Using PET-MAD-S 1.6 in UPET, we will search for the biaxial strain in the (001) plane at which the density of SnSiO4 (Pmn2_1) comes to 5.775 g/cm³, allowing a deviation of 0.010 g/cm³. You cannot pick any value you like here. Runs are possible at -2.4, -1.2, 0, +1.2 and +2.4 %, and at no other settings.

The first calculation, at 0 %, gives 5.904 g/cm³.

So far the value is too high. Since stretching a crystal usually lowers its density, the next setting should lie on the side this points to, so we try +2.4 %. It gives 5.769 g/cm³. Since this lies within the tolerance, no further runs are needed.